**A search over biaxial strain in the (0001) plane for a given density in CrAgTeSe (R3m)**

At what biaxial strain in the (0001) plane does the density of CrAgTeSe (R3m) come to 5.85 g/cm³, within 0.01 g/cm³? Calculations with PBEsol in GPAW will settle this. It is worth stating the constraint explicitly: the only settings available for runs are -3, -1.5, 0, +1.5 and +3 %.

At +1.5 %, the starting point, the result is 5.77 g/cm³. The value so far is too low. Since stretching a crystal usually lowers its density, the next setting should lie on the side this indicates, and so we take 0 %, which gives 5.82 g/cm³.

Treating the last two runs as lying on a straight line, the target falls at about -0.9 %. At -1.5 %, the nearest available setting, we find 5.85 g/cm³. The result is close enough to the target of 5.85 g/cm³, and no further runs are needed.